For ZnS (zinc blende), the aim is a minimum direct gap of 2.55 eV within 0.02 eV. The pressure is varied, and each setting is calculated with PBEsol+U in Elk. The geometries were taken from an earlier relaxation with PBE. Only the settings 0, 2, 4 and 6 GPa were available for the runs.

Starting at 0 GPa, we obtain 2.20 eV. With the first run at the extreme setting and its value too low, there is no room to move outward. The search proceeds with 4 GPa and obtains 2.44 eV. A straight line through the last two runs reaches the target at about 5.8 GPa. The nearest available setting is 6 GPa, which gives 2.55 eV. The result is close enough to the target of 2.55 eV, and the search stops after three runs.

All runs discussed so far are summarized in the following table, listed in the sequence in which they were carried out.

| pressure (GPa) | minimum direct gap (eV) |
|---|---|
| 0 | 2.20 |
| 4 | 2.44 |
| 6 | 2.55 |